Calculations with PBEsol, performed in SIESTA, are used to locate the pressure at which BaSe (rock salt) has a volume per atom of 34.16 Å³, within 0.06 Å³. Within this study, a crystal can be computed at 0, 0.5, 1 and 1.5 GPa only.

An initial run is made at 1 GPa, and it gives 34.55 Å³.

It is well established that pressure lowers the volume per atom. As the current result was too high, the setting 1.5 GPa was the sensible next choice, and it returned 34.18 Å³. With this result inside the tolerance, the search is complete after two runs.